**Finding the share of Zr replaced by Nb that gives ZrN (rock salt) the wanted volume per atom**

This search looks for the share of Zr replaced by Nb that brings the volume per atom of ZrN (rock salt) to 10.81 Å³, within 0.07 Å³, using PBE in Quantum ESPRESSO. Possible settings: 0, 25, 50, 75 and 100 % only.

The first run, at 75 %, gives 11.11 Å³. That is too high, and one run does not show which way to go, so a second run is made at 25 %. It gives 11.78 Å³. By a straight line through the last two points, the target lies at about 97 %. The run at 100 %, the closest setting available, gives 10.79 Å³. Close enough to 10.81 Å³, and the search stops here.